A crystal with a chosen effective hole mass among crystals that contain gallium

Among 14 crystals that contain gallium, we look for one with an effective hole mass of 2.07 mₑ, within 0.03 mₑ. Each candidate is calculated in turn with PBE in SIESTA. Each crystal structure had been relaxed with PBEsol beforehand. Earlier calculations give the band gap of each candidate:

```
candidate	structure	band gap (eV)
AlGa5P6	Cm	1.634
AlGa2As2P	Cm	1.489
AlGa2InS6	R3	1.058
GaAlN2	Pmc2_1	3.144
Y2AlGa2N5	Cm	1.823
Al5GaSb3As3	Pm	0.671
Al5Ga3N8	Cm	3.383
AlGa4Sb5	R3m	0.302
Al2GaIn4P7	R3m	0.987
ScAlGa2O6	R3	3.692
AlGa7As6P2	Cm	1.008
Al2Ga3As2P3	Imm2	1.498
Y4AlGaN6	R3	2.078
Al2Ga2SbAs3	C2	0.935
```

Among crystals that contain gallium, a larger band gap has mostly gone with a larger effective hole mass in earlier results, and the search uses this.

The calculation for AlGa4Sb5, the first candidate, gives 0.05 mₑ. Too low. The next candidate should have a larger band gap, so we take Al5Ga3N8 (3.383 eV). Its result is 0.63 mₑ. The result is below the target. We turn to ScAlGa2O6, whose band gap is larger at 3.692 eV, and obtain 2.07 mₑ. This crystal is therefore the one sought, and the search ends after three runs.